### Determination of the share of S replaced by O at which CaS (rock salt) attains a given Young's modulus

At what share of S replaced by O does the Young's modulus of CaS (rock salt) come to 97.7 GPa? A result within 4.0 GPa is accepted, and each run is made with PET-OMAD-S in UPET. The settings at which a calculation may be performed are restricted to 0, 25, 75 and 100 %.

A first run is made at 100 %, and a value of 185.6 GPa is obtained. At the first setting, which lies at one end of those available, the value is too high. It follows that the next candidate is 75 %. This run gives 151.4 GPa. If the last two points are joined by a straight line, the target is met at roughly 36 %. At 25 %, the nearest setting that can be used, the result is 111.8 GPa. A straight line through the last two runs reaches the target at about 7 %. The nearest available setting is 0 %, which gives 99.1 GPa. Since this lies within the tolerance, no further run is needed.

All runs described above are listed below in the order in which they were carried out.

```
share replaced (%)  Young's modulus (GPa)
100                                 185.6
75                                  151.4
25                                  111.8
0                                    99.1
```